The mean nearest-neighbour distance of ZrHfO4 (P-4m2) as a function of strain along [110] under uniaxial stress

At what strain along [110] under uniaxial stress does the mean nearest-neighbour distance of ZrHfO4 (P-4m2) reach 2.0715 Å within 0.0005 Å? Runs with PET-OMat-S+D3(BJ) in UPET settle this. Calculations are available only at 0, +1, +2 and +3 %, so the answer must be chosen from these settings.

The search begins at 0 % with a value of 2.0680 Å.
The value so far is too low. Since stretching a crystal usually moves its atoms apart, the next run uses +1 %, which gives 2.0715 Å.
The target of 2.0715 Å is thereby reached within the tolerance, after two runs in total.